Using the unnamed code with PBEsol0, we search for the biaxial strain in the (0001) plane that brings the band gap of Sc2Ge2Se2S3 (P3m1) to 1.974 eV within 0.004 eV. All structures had been relaxed with rVV10 prior to these calculations. Runs can be carried out only at -1, -0.5, 0, +0.5 and +1 %, with no intermediate settings.

At 0 %, the initial calculation yields 1.954 eV. The value is too low. To learn which way to move, a second run at −0.5 % is made, giving 1.976 eV. This lies within the tolerance, and the search ends after two runs.